The pressure required for the mean nearest-neighbour distance of AlGaSe5 (I-4) to reach 2.446 Å, within a tolerance of 0.001 Å, is located by a series of r2SCAN+D3(BJ)-ATM runs in the unnamed plane-wave code. No settings other than 0, 0.5, 1, 1.5 and 2 GPa were available for the calculations.

The first run, at 0 GPa, gives 2.453 Å. 0.5 GPa was tried next, because the value so far was too high and pressure usually brings the atoms closer together. It gave 2.450 Å. From a straight line through the two most recent results, the target is expected at about 1.17 GPa. At 1 GPa, the nearest available setting, 2.446 Å is obtained. With 2.446 Å at 1 GPa, the target is reached. In total, three runs were required.